The aim was to find the pressure that brings the volume per atom of SiO2 (Pa-3) to 7.16 Å³, within a tolerance of 0.01 Å³, on the basis of PBE0 calculations carried out in the unnamed code. Runs can be carried out only at 0, 1.5, 3 and 6 GPa, with no intermediate settings.

We began at 0 GPa, which yields 7.24 Å³. It is known that pressure lowers the volume per atom. As the value reached so far is too high, the search moves to the side this points to, where 3 GPa gives 7.18 Å³. The last step went in the right direction but not far enough, so we continued further to 6 GPa, which gives 7.13 Å³. No available setting reproduces 7.16 Å³ within the tolerance. The results for the neighbouring settings 3 GPa and 6 GPa enclose the target, and the one for 3 GPa, 7.18 Å³, comes closest. Interpolating linearly between them places the target at about 4.2 GPa.

For completeness, every run discussed in this section is collected in the following table in chronological order.

```json
[
  {"pressure (GPa)": 0, "volume per atom (Å³)": 7.24},
  {"pressure (GPa)": 3, "volume per atom (Å³)": 7.18},
  {"pressure (GPa)": 6, "volume per atom (Å³)": 7.13}
]
```